**Locating a target density for Mo2SeS3 (P-3m1) by varying the biaxial strain in the (0001) plane**

Calculations with SIESTA, using LDA, are employed to determine the biaxial strain in the (0001) plane at which the density of Mo2SeS3 (P-3m1) equals 5.49 g/cm³ to within 0.01 g/cm³. Calculations are, however, available only at 0, +1, +2 and +3 %, so the answer must be drawn from these settings alone.

Starting at 0 %, one obtains 5.76 g/cm³. Because stretching a crystal usually lowers its density, a value that is too high indicates which side of the range to explore. The next run, at +2 %, yields 5.57 g/cm³. On a linear estimate, the target should be met at approximately +2.8 %. The closest setting on offer is +3 %, and there the result is 5.49 g/cm³. As this is within the tolerance of the target, the search is complete, having required three runs in all.

The runs described above are listed in the table below, in the order in which they were carried out.

```
strain (%)  density (g/cm³)
0                      5.76
2                      5.57
3                      5.49
```